The aim here is to find which of 10 crystals of four elements has a formation energy of -1.615 eV/atom within 0.100 eV/atom, calculating the formation energy with PBEsol in the unnamed code for one candidate at a time.

Previous calculations supply the volume per atom for all candidates, listed in the table that follows.

```
candidate    structure  volume per atom (Å³)
TaGaCd2P4         Pmm2                  23.0
Al3In5As4P4         Cm                  24.6
In4Ag4Se7S         R3m                  21.4
ZrHfNb2N4        P-6m2                  11.0
Sc2AlInO6        P-6m2                  11.6
Mg2ZrTi3O10         Cm                  11.8
LaZrNO2           Pmma                  14.2
NaTi2BiO6           R3                  11.6
TaAl5CuW        P4/mmm                  14.9
HfTi2WSi4         Pmm2                  15.3
```

For crystals of four elements, previous results indicate that the formation energy is mostly higher when the volume per atom is larger, and the search made use of this.

In4Ag4Se7S is taken first, and its formation energy comes to -0.330 eV/atom. Being too high, the result leads to HfTi2WSi4, a candidate with a smaller volume per atom of 15.3 Å³. Its calculation gives -0.413 eV/atom. The value is too high, which points to a crystal with a smaller volume per atom, and ZrHfNb2N4, whose volume per atom is 11.0 Å³, yields -1.564 eV/atom. The value is close enough to -1.615 eV/atom to identify this crystal as the one sought, after three runs.